**Band gap screening of crystals that contain lithium**

The task is to find which of 15 crystals that contain lithium has a band gap of 1.23 eV, within 0.20 eV. We calculate the band gap one candidate at a time with LDA in FLEUR. We relax all structures with r2SCAN before these calculations. Below, the table shows the mean atomic mass already available for all candidates.

| candidate | mean atomic mass (u) |
|---|---|
| LiAlAg2 (P4/mmm) | 62 |
| LiTaO3 (R3c) | 47 |
| Li2LaYCu4P4 (P-3m1) | 52 |
| LiYRhSb (F-43m) | 80 |
| LiScRhSb (F-43m) | 69 |
| LiScAuSn (F-43m) | 92 |
| LiMgAs (half-Heusler) | 35 |
| LiAg2Sn (P4_2/mmc) | 85 |
| Li3N (P6_3/mmc) | 9 |
| LiZnGa2 (P2/m) | 53 |
| Li2ICl (P4/mmm) | 44 |
| LiAlAg2 (Pm-3m) | 62 |
| Li6SbAs (P4/nmm) | 30 |
| Li3P (P6_3/mmc) | 13 |
| LiPd2Sn (Heusler) | 85 |

Among crystals that contain lithium, those with a higher mean atomic mass mostly have a smaller band gap, according to earlier results. We use this to choose the next candidate.

Starting with Li2LaYCu4P4, we obtain 0.00 eV. Below target. Next comes Li6SbAs, with a lower mean atomic mass (30 u), and the result is 0.88 eV. From the last two results, a linear estimate gives a mean atomic mass of about 21 u. The closest candidate left is Li3P (13 u), which gives 0.61 eV. Contrary to the guiding rule, Li3P lands further from the target. The mean atomic mass does not decide the outcome alone, and we go on. To raise the value, we pick a crystal with a lower mean atomic mass, Li3N at 9 u. It gives 1.21 eV. That result matches the target within the tolerance, and this crystal is the one the search looks for.